**Finding the pressure that gives ZnSe (zinc blende) a chosen minimum direct gap**

For ZnSe (zinc blende), the aim is a minimum direct gap of 1.27 eV, within 0.01 eV. The pressure is varied, and each setting is calculated with PBE in VASP. No settings other than 0, 1, 2 and 3 GPa can be run.

The first setting tried is 0 GPa. It gives 1.15 eV.

The first run used an extreme setting, and its value was too low. Only settings on one side therefore remain. The next run uses 2 GPa. It gives 1.27 eV. This result is within the tolerance. No further run is needed.